At which pressure does the band gap of NaLaZr2O6 (P4/mmm) come to 3.175 eV, within 0.009 eV? This is determined from WC calculations carried out in SIESTA. The calculations were performed on structures relaxed beforehand with PBE. Calculations can be carried out only at 0, 4, 8, 12 and 16 GPa.

The first run, at 12 GPa, gives 3.140 eV.
The value falls short of the target. Since one run does not indicate the direction of change, a second calculation is made at 16 GPa. It gives 3.174 eV.
The result is within the tolerance, so the search is complete after two runs.